### How to search crystals of three elements for a target effective hole mass

Here we search among 11 crystals of three elements for an effective hole mass of 1.558 mₑ. A result within 0.050 mₑ counts as a match. We calculate the candidates one after another with PBE in Quantum ESPRESSO. Before we begin, it helps to look at the band gap of each candidate. The values come from earlier calculations and are shown below.

| candidate | structure | band gap (eV) |
|---|---|---|
| Cu3I2Br | Cc | 0.857 |
| Ca3SbN | Pm-3m | 0.428 |
| MgMnTe2 | Pmn2_1 | 0.629 |
| Al4As3P | Cc | 1.467 |
| YInN2 | I4_1/amd | 1.135 |
| ZrCdO3 | R32 | 2.379 |
| Na3LiI4 | P-43m | 3.831 |
| Sr2TiO4 | I4/mmm | 1.986 |
| MgZn6O7 | Cm | 0.949 |
| Ga6AsN5 | P31m | 0.842 |
| RbAu3O2 | P-3m1 | 1.776 |

Let us use what is already known about crystals of three elements. For these crystals, earlier results show that a larger band gap mostly comes with a larger effective hole mass, and this helps us decide which candidate to try.

1. The first candidate is RbAu3O2. Its effective hole mass comes out as 0.628 mₑ.
2. Since the value is too low, a crystal with a larger band gap is chosen next. This is ZrCdO3, with 2.379 eV, and it gives 1.541 mₑ.

We can stop here: this crystal meets the target of 1.558 mₑ.